Which of 9 crystals that contain lithium has a minimum direct gap of 0.925 eV, within 0.200 eV? The candidates are calculated one by one with GLLB-SC in GPAW. Prior to these calculations, all structures were relaxed with LDA.

Prior to the search, the mean atomic mass of each candidate is known. These values are given below.

```
candidate          mean atomic mass (u)
LiBSe2 (P3m1)                      43.9
LiBeAs (P4/nmm)                    30.3
Li2NbBiO6 (R3)                     41.2
LiNbO3 (R3c)                       29.6
Li2TaNbO6 (R3)                     38.4
LiSi2N3 (Cmc2_1)                   17.5
Li2MoSnO6 (R-3)                    32.5
NaLiTaVO6 (R3)                     35.8
SrLi2GeS4 (I-42m)                  37.8
```

In earlier results for crystals that contain lithium, the mean atomic mass and the minimum direct gap mostly move in opposite directions: a higher mean atomic mass goes with a smaller minimum direct gap. This is used to select candidates.

A first calculation for LiNbO3 yields 6.090 eV.

With the value too high, LiBSe2 is chosen next for its higher mean atomic mass of 43.9 u. Its result is 0.601 eV.

A straight line through the last two results puts the target at a mean atomic mass of about 43.1 u. Of the remaining candidates, Li2NbBiO6 comes nearest (41.2 u), and it gives 3.465 eV.

After three runs, no crystal satisfying the criterion has been found. The results obtained and the rule that directed the search indicate a mean atomic mass in the range from 41.2 u to 43.9 u for the wanted crystal. No candidate that has not yet been tried lies in this range. The nearest value recorded is 0.601 eV, for LiBSe2.